Thickness of a film with (010) faces needed for a given mean nearest-neighbour distance in TaNbP2 (Pmm2)

The question here is at which thickness of a film with (010) faces the mean nearest-neighbour distance of TaNbP2 (Pmm2) reaches 2.477 Å, within 0.002 Å. It is answered with r2SCAN calculations in VASP 6.6.1. For this question the available runs cover 5, 8.3, 11.6 and 14.9 Å only.

At 8.3 Å, the starting point, the calculation yields 2.459 Å. The value is too low so far, and with a single data point the direction is not yet known. The second run, at 5 Å, comes out at 2.445 Å. Since the step led away from the target, the next setting, 11.6 Å, lies on the opposite side. It gives 2.477 Å. This meets the target of 2.477 Å within the tolerance, and the search is complete.